Using UPET 0.3.1 with PET-OMAD-S, I determine which of 12 crystals of space group I4/mmm has a longitudinal speed of sound of 4.251 km/s, to within 0.200 km/s, by calculating one candidate after another.

The mean atomic mass is already known for each candidate:

| candidate | mean atomic mass (u) |
|---|---|
| Mg4Te2SeS | 58 |
| AlAg8 | 99 |
| SrCd2Si2 | 74 |
| YSc2BN4 | 31 |
| Zn2Pd3 | 90 |
| SrPd2P2 | 72 |
| Sc3In2N5 | 43 |
| CsK3I2Cl2 | 72 |
| Y2Sc2InN5 | 45 |
| Nb8In | 95 |
| KCu2Se2 | 65 |
| YRu2P2 | 71 |

Among crystals of space group I4/mmm, a higher mean atomic mass has mostly gone with a lower longitudinal speed of sound in earlier results. I let this guide my choice.

For the first candidate, Zn2Pd3, the result is 4.623 km/s. The last value is too high. I continue with Nb8In, whose mean atomic mass of 95 u is higher, and get 4.471 km/s. The value is above the target. I move to AlAg8, whose mean atomic mass is higher (99 u), and obtain 4.065 km/s. The result is close enough to 4.251 km/s, so this crystal is my answer.